Adjustment of share of Zn replaced by Mg toward a set lattice parameter c for Zn3CdTe4 (Pm)

The target was a lattice parameter c of 7.889 Å for Zn3CdTe4 (Pm), within 0.020 Å, reached by varying the share of Zn replaced by Mg. The calculations used PBEsol in the unnamed code. Runs were possible only at 0, 33.3, 66.7 and 100 %.

The first run, at 66.7 %, gave 7.796 Å. One run below the target left the direction open, so the next was made at 100 %. It gave 7.898 Å. This was within the tolerance, and the search for 7.889 Å ended after two runs.